Tuning the lattice parameter a of Sn3PbTe4 (Pm-3m) by pressure

For Sn3PbTe4 (Pm-3m), which pressure gives a lattice parameter a of 6.152 Å, within 0.010 Å? Each run is an SCAN calculation in VASP 6.6.1. The set of possible settings is fixed. It consists of 0, 1.5, 3 and 6 GPa.

Start at 3 GPa. Result: 6.249 Å.

Because pressure usually shortens the lattice parameters and the current value is too high, the next setting to try is 6 GPa. This yields 6.151 Å. The target was 6.152 Å. This result is within the tolerance, so the search ends.